Finding the biaxial strain in its plane that gives Ge2SeS (single layer) the wanted band gap

The goal is to find the biaxial strain in its plane at which the band gap for Ge2SeS (single layer) comes to 0.930 eV, within 0.030 eV. I ran PBE calculations in PySCF at several settings. Structural relaxation was done separately, with PBEsol, before any of these values were calculated. Keep in mind that runs are only possible at -2, -1, 0, +1 and +2 %, so the answer has to be one of those settings.

I started at 0 % and got 1.097 eV. That's too high, and from one run there's no telling which way to go, so the second run is at +2 %. It gives 1.268 eV. From the last two runs, a linear estimate gives about −2.0 %. The next run is at −2 %, the closest setting available, and it gives 0.754 eV. Going by a straight line through the previous two points, the target should be near −0.6 %. At −1 %, the nearest setting on offer, the result is 0.932 eV. That's within the tolerance, so the search is done.